Searching crystals of two elements for a chosen longitudinal speed of sound

Here the question is which of 9 crystals of two elements reaches a longitudinal speed of sound of 6.56 km/s, within 0.30 km/s. The candidates are calculated with PBE+D3 in VASP, one at a time.

Each candidate's mean atomic mass is known in advance. The values are as follows.

| candidate | structure | mean atomic mass (u) |
|---|---|---|
| SiC | wurtzite | 20 |
| BP | zinc blende | 21 |
| GaAs | wurtzite | 72 |
| SiC | zinc blende | 20 |
| ZnSe | zinc blende | 72 |
| BN | zinc blende | 12 |
| AlAs | zinc blende | 51 |
| GaAs | zinc blende | 72 |
| Mg3P2 | P-3m1 | 27 |

Among crystals of two elements, earlier results show a general pattern: where the mean atomic mass is higher, the longitudinal speed of sound is mostly lower. This helps guide the search.

First we calculate ZnSe and obtain 4.38 km/s. Below the target: a lower mean atomic mass is needed, and Mg3P2, at 27 u, gives 6.76 km/s. With this result the search ends: this crystal is the one that was looked for.